At which pressure does the mean nearest-neighbour distance of ZrTa6C7 (R-3m) equal 2.203 Å, within 0.003 Å? Calculations with PBEsol in the unnamed code settle it. Only 0, 4, 8 and 16 GPa can be used. Other settings are not available for runs.

The opening run uses 0 GPa. It yields 2.227 Å. The value so far is too high. It is known that pressure usually brings the atoms closer together. The next setting is therefore 8 GPa. It gives 2.210 Å. Right direction, too small a step. The search continues at 16 GPa. It gives 2.194 Å. No setting meets the target. Its value, 2.203 Å, falls between the results for 8 GPa and 16 GPa. These two settings are neighbours. Both miss by more than the tolerance. 8 GPa comes closest, with 2.210 Å. Linear interpolation puts the target at about 11.5 GPa.